The target here is a transverse strain of 0.25 % for Cd2SeS (P4/mmm), accepted within 0.05 %. Runs at different values of the strain along [001] under uniaxial stress are calculated with PBEsol in the unnamed code until one meets it. Runs are available only at the following settings: -1.6, -0.8, +0.8 and +1.6 %.

The first run, at +1.6 %, gives -0.39 %. A result that is too low can be corrected with a known relation, namely that a crystal that is stretched in one direction usually shrinks across it. Following it, the search continues at +0.8 %, which gives -0.20 %. The last two results define a straight line that reaches the target at about -1.09 %. Since the closest setting available is -0.8 %, the next run uses it and gives 0.25 %. The search is complete after three runs, because this value is within the tolerance.

All of the runs from the steps above are collected here in the order they were carried out.

```
strain (%)  transverse strain (%)
1.6                         -0.39
0.8                         -0.20
-0.8                         0.25
```